The question here is at which biaxial strain in the (001) plane the maximum zone-centre phonon frequency without LO shift of Si2Ge3Sn (I-4m2) reaches 381.4 cm⁻¹, within 1.0 cm⁻¹. Calculations with PBEsol in GPAW 26.7.0 are used to answer it. The available settings are limited to -1.5, -0.75, 0, +0.75 and +1.5 %, and no runs are possible between or beyond them.

At +1.5 %, the first calculation gives 369.2 cm⁻¹. The starting setting sat at the edge of what is available, and the value it produced is too low. That leaves only settings on one side. Running +0.75 % next gives 381.6 cm⁻¹. With this result inside the tolerance, the search for 381.4 cm⁻¹ is complete after two runs. An interpolation between the runs gives about +0.762 % as the setting for exactly 381.4 cm⁻¹.